## Finding the biaxial strain in the (11-20) plane at which GeTe (R3m) reaches a target band gap

For GeTe (R3m), where does the band gap hit 0.91 eV, to within 0.01 eV, as we vary the biaxial strain in the (11-20) plane? We find out with PBE0@PBE in GPAW. The starting point is a set of structures relaxed with PBEsol, a different method from the one behind these results. We're limited here, because the only settings available for a run are 0, +1, +2 and +3 %.

First we try 0 %. That gives 1.14 eV. The first run lay at the limit of the available settings, and its value is too high. Of the settings left, +2 % is taken next. The result is 0.99 eV. A straight line through the last two runs reaches the target at about +3.1 %. The nearest setting we can use is +3 %, and it gives 0.91 eV. This lands close enough to 0.91 eV, so we are done after three runs.